### Which of the crystals that contain sodium has the wanted effective electron mass

The task is to find which of 13 crystals that contain sodium has an effective electron mass of 0.647 mₑ, to within 0.020 mₑ. We work through the candidates one by one. The calculations use PBEsol in GPAW.

We already have the minimum direct gap for each candidate from earlier calculations. Here they are.

```
candidate   structure  minimum direct gap (eV)
NaLaSn2O6      P4/mmm                     2.30
Na2PdC2         P-3m1                     0.80
K2NaAsCl6       Fm-3m                     3.22
NaLiS2           P3m1                     1.11
Na3Ag3I2O2      P-4m2                     1.46
NaMgCuTe2       P-4m2                     1.01
NaCuH2S2           C2                     2.64
NaSr2BrO6       Fm-3m                     1.03
KNaBeF4          P6_3                     6.32
Na2InH4IO4     P4/nmm                     3.14
Cs2NaAlCl6      Fm-3m                     4.08
Na3AsSe4      P-42_1c                     0.37
CsNaBeF4         P6_3                     6.46
```

The choice was guided by earlier results for crystals that contain sodium. In that group, those with a larger minimum direct gap mostly have a larger effective electron mass.

The search begins with Na2PdC2. Its effective electron mass is 0.209 mₑ. That value is too low. We move to a larger minimum direct gap and take KNaBeF4, whose minimum direct gap is 6.32 eV. The result is 0.637 mₑ. This is within the tolerance. So this crystal is the one, found after two runs.